## Determination of the pressure at which GeSnO2 (Cmc2_1) reaches a specified minimum direct gap

At which pressure does the minimum direct gap of GeSnO2 (Cmc2_1) come to 3.175 eV, to within 0.020 eV? Calculations with GLLB-SC in GPAW 26.7.0 are used to answer this. The structural parameters on which these values rest were obtained in an earlier relaxation with rev-vdW-DF2. Calculations are available only at the following settings: 0, 1, 2 and 4 GPa.

Starting at 0 GPa, the value obtained is 3.334 eV. At the extreme setting used first, the value was too high. This leaves only the settings on one side to be tried. The run at 2 GPa gives 3.051 eV. A straight line through the last two runs reaches the target at about 1.1 GPa. The nearest available setting is 1 GPa, which gives 3.189 eV. With 3.189 eV at 1 GPa, the target is reached. The search required three runs.